### Finding the biaxial strain in the (100) plane that gives Fe3Ni3Si2 (Pmmm) a chosen strain normal to the plane

This section looks for the biaxial strain in the (100) plane that gives Fe3Ni3Si2 (Pmmm) a strain normal to the plane of -1.5 %, allowing a tolerance of 0.3 %. The calculations were carried out with PBE in VASP. Because the available runs cover just -2, -1, +1 and +2 %, the question can only be answered to the resolution of these settings.

The first run, at -1 %, gives 1.4 %. It is known that a crystal that is stretched in a plane usually gets thinner across it. As the result up to this point was too high, this pointed towards +1 %, which gave -1.6 %. As this falls within the tolerance, no further runs were needed.